### Search among crystals of space group P-4m2 for a given band gap

Target: a band gap of 1.569 eV, within 0.060 eV, among 17 crystals of space group P-4m2. Each candidate is calculated in turn with SCAN+rVV10 in VASP.

The candidates, with their known mean atomic mass:

| candidate | mean atomic mass (u) |
|---|---|
| Al3CuP2Se2 | 45.55 |
| In2BiSb | 140.09 |
| Pb2SeS | 131.36 |
| Li4AlGaRh2 | 41.29 |
| KIn3Sb2Te2 | 110.28 |
| Hg2SeS | 128.05 |
| Cd2TeS | 96.12 |
| Al3CuAs2Se2 | 56.53 |
| ZnHgS2 | 82.52 |
| Al3CuAs2S2 | 44.81 |
| Al3CuP2Te2 | 57.70 |
| In2BiAs | 128.39 |
| In3AsP2 | 80.22 |
| Al3CuAs2Te2 | 68.69 |
| In2BiP | 117.40 |
| Al3AsP2 | 36.30 |
| In3AuSb2Te2 | 130.02 |

Among crystals of space group P-4m2, a higher mean atomic mass has mostly gone with a smaller band gap in earlier results. The search uses this as a guide.

The first candidate is Al3CuAs2Se2, with a band gap of 1.331 eV. Since the value falls short of the target, Al3CuAs2S2 follows, with a lower mean atomic mass (44.81 u) and a result of 1.579 eV. The result meets the target of 1.569 eV within tolerance, and the search ends with this crystal after two runs.